For CuAg (P4/mmm), the strain along [001] under uniaxial stress is sought at which the volume per atom equals 14.08 Å³ within a tolerance of 0.01 Å³. The calculations are done with PBEsol in Quantum ESPRESSO 7.5. Only the settings -3, -1.5, 0, +1.5 and +3 % are available for the runs.

The first run, at 0 %, gives 14.03 Å³. The result so far is too low, and since stretching a crystal usually gives it more volume, the setting +3 % is the appropriate next step. It gives 14.14 Å³. Drawing a straight line through the last two points puts the target near +1.4 %. The next run is therefore made at +1.5 %, the nearest available setting, and gives 14.08 Å³. The target is thus met within the tolerance, and the search concludes after three runs.